This search looked for a maximum zone-centre phonon frequency without LO shift of 619.5 cm⁻¹, within 4.0 cm⁻¹, among 9 crystals of space group P-4m2 that contain nitrogen. The maximum zone-centre phonon frequency without LO shift was computed candidate by candidate with SevenNet-l3i5 in SevenNet.

The table below records the volume per atom of each candidate, taken from earlier calculations.

| candidate | volume per atom (Å³) |
|---|---|
| GaAlN2 | 11.164 |
| KNaZrN2 | 20.084 |
| Cu2BrN | 16.868 |
| HfSnN2F2 | 12.005 |
| GaInN2 | 13.822 |
| ScGaN2 | 13.251 |
| TiAlN2 | 11.509 |
| In4Sb3N | 29.921 |
| LiAgSnN2 | 14.493 |

Among crystals of space group P-4m2 that contain nitrogen, a larger volume per atom had mostly gone with a lower maximum zone-centre phonon frequency without LO shift in earlier results. The search used this as a guide, within crystals of space group P-4m2 that contain nitrogen only.

The first candidate was GaInN2, with a calculated maximum zone-centre phonon frequency without LO shift of 595.5 cm⁻¹.

The result lay below the target. The next candidate, HfSnN2F2, had a smaller volume per atom (12.005 Å³) and gave 609.0 cm⁻¹.

Since the value fell short of the target, TiAlN2 was chosen for its smaller volume per atom of 11.509 Å³. Its result was 619.1 cm⁻¹.

The match was found here, after three runs.